### Finding the share of Ga replaced by Al that gives Hf2Ga (I4/mcm) a chosen mean nearest-neighbour distance

The question is at which share of Ga replaced by Al the mean nearest-neighbour distance of Hf2Ga (I4/mcm) reaches 2.8007 Å, within 0.0006 Å. Calculations with PBE in VASP answer it. Runs are available only at the following settings: 0, 25, 50, 75 and 100 %.

Starting at 100 % gives a value of 2.8141 Å. The opening run used the extreme setting at one end. Its value lay above the target. The remaining candidates all lie on one side of it. Of these, 75 % comes next. It yields 2.8024 Å. The last step went the right way but not far enough. The next run is further on, at 50 %. It gives 2.8008 Å. This lies within the tolerance, and the search ends.